The search covers 11 crystals that contain gallium. Maximum zone-centre phonon frequency without LO shift is calculated successively with SevenNet-0 in SevenNet 0.13.0 until a value within 20.00 cm⁻¹ of 655.93 cm⁻¹ is found. For each candidate, the volume per atom from earlier calculations is listed below.

```
candidate    structure  volume per atom (Å³)
Ga2CuPSe2        I-4m2                21.928
RbGaCuN2         P-4m2                17.268
YGaN2            P-4m2                15.213
AlGa2AsP2         P3m1                21.657
Mg10GaBi            C2                22.990
Zn2Al3GaO8        R-3m                10.017
GaTlTeS           Fmmm                28.253
GaCu3       Cu3Au type                12.529
Ga4Ni3            C2/m                14.510
GaInSbAs          Pmm2                29.792
MgGaInO4           R3m                12.047
```

Among crystals that contain gallium, a larger volume per atom has mostly gone with a lower maximum zone-centre phonon frequency without LO shift in earlier results, and the search uses this.

The first candidate is GaCu3. Its maximum zone-centre phonon frequency without LO shift is 199.60 cm⁻¹.

Since the value is below the target, Zn2Al3GaO8 is chosen for its smaller volume per atom (10.017 Å³). Result: 710.00 cm⁻¹.

A straight line through the last two results puts the target at a volume per atom of about 10.283 Å³. Of the candidates left, MgGaInO4 comes nearest, at 12.047 Å³, and it gives 612.82 cm⁻¹.

Status: no match. Expected volume per atom range, from the results so far and the search rule: 10.017 Å³ to 12.047 Å³. Untried candidates in that range: none. Closest result: MgGaInO4, with 612.82 cm⁻¹.